**Finding the biaxial strain in the (001) plane that gives Ca2ZnN2 (I4/mmm) the desired mean nearest-neighbour distance**

The aim here is to find the biaxial strain in the (001) plane at which the mean nearest-neighbour distance of Ca2ZnN2 (I4/mmm) reaches 2.0432 Å within 0.0008 Å, using PET-MAD-S 1.6 calculations in UPET 0.3.1. Runs are available at -0.8, 0, +0.8 and +1.6 % and at no other settings, which means the setting in question can only be one of these.

At +1.6 %, the first value obtained is 2.0381 Å. With the first run placed at an extreme setting and its result too low, the remaining choices all lay on one side of it. The search therefore continued with +0.8 %, and the result there was 2.0432 Å. Since the value is within the tolerance, the search ends at this run, having used two runs in total.